At which biaxial strain in the (100) plane would the minimum direct gap of MgZn2O3 (I-4m2) come to 1.451 eV, within 0.001 eV? This was determined by rev-vdW-DF2 calculations in Quantum ESPRESSO. The crystal structures had been relaxed with PBEsol before these calculations. The set of settings at which runs could be made was restricted to -1, 0, +1 and +2 %.

At 0 %, the first run gave 1.449 eV.

The value was below the target. Since one run gave no direction, a second run followed at -1 %, giving 1.451 eV.

With the result within the tolerance around the target of 1.451 eV, the search was complete after two runs.